At which biaxial strain in the (001) plane does the volume per atom of Zn2SeS (P-4m2) reach 22.127 Å³, within 0.030 Å³? I answered this with LAK calculations in VASP. The only settings available for runs are 0, +1, +2 and +3 %.

Starting at 0 %, I get 21.945 Å³.

The result so far is too low. Since stretching a crystal usually gives it more volume, I moved to +1 %, which gives 22.141 Å³.

This meets the target of 22.127 Å³ within the tolerance, and I stopped after two runs.

For exactly 22.127 Å³, interpolation between the runs gives about +0.93 %.